# Tuning the effective hole mass of PtSnS4 (P-3m1) by biaxial strain in the (0001) plane

The question is which biaxial strain in the (0001) plane brings the effective hole mass of PtSnS4 (P-3m1) to 1.040 mₑ, within 0.020 mₑ. It is answered by PBE+D3(BJ) calculations carried out with GPAW. Runs are available at 0, +0.75, +1.5 and +2.25 % and at no intermediate or further settings.

At 0 %, the first calculation gives 1.325 mₑ. The first run used a setting at one end of the available range, and the result was too high. Only settings on one side are therefore left, and +1.5 % was run next. It gave 1.034 mₑ.

The result is within the tolerance, which ends the search. In total, two runs were needed. The interpolated setting that gives exactly 1.040 mₑ is about +1.469 %.